This entry searches 12 crystals of space group P3m1 that contain sulfur for a mean nearest-neighbour distance of 2.4943 Å within 0.0070 Å. Each candidate is calculated in turn with PBE+D3(BJ) in VASP 6.6.1.

Known values of mean atomic mass for all candidates:

| candidate | mean atomic mass (u) |
|---|---|
| Zr2TeS3 | 67.7 |
| ZrHf2Se3S3 | 86.8 |
| ZrHfSn2S8 | 63.6 |
| Nb2Sn2Se5S3 | 76.2 |
| Al2SeS | 41.2 |
| Ga4TeSeS2 | 68.7 |
| VSbS4 | 50.2 |
| Nb2Mo2SeS7 | 56.8 |
| Bi7AsS4 | 138.8 |
| Pt2Sn2SeS7 | 77.6 |
| TaSn2SeS5 | 73.1 |
| Mo4Te3Se3S2 | 89.0 |

Within crystals of space group P3m1 that contain sulfur, earlier data link a higher mean atomic mass with a larger mean nearest-neighbour distance in most cases. This guides the choice, and the rule is not applied beyond crystals of space group P3m1 that contain sulfur.

A first calculation for Bi7AsS4 yields 2.9105 Å. Too high: the search moves to a lower mean atomic mass, choosing ZrHfSn2S8 (63.6 u). The result is 2.5629 Å. A straight line through the last two results puts the target at a mean atomic mass of about 48.8 u. VSbS4 comes nearest among those left (50.2 u) and gives 2.4954 Å. The value lies within the tolerance, so this crystal is the answer to the search.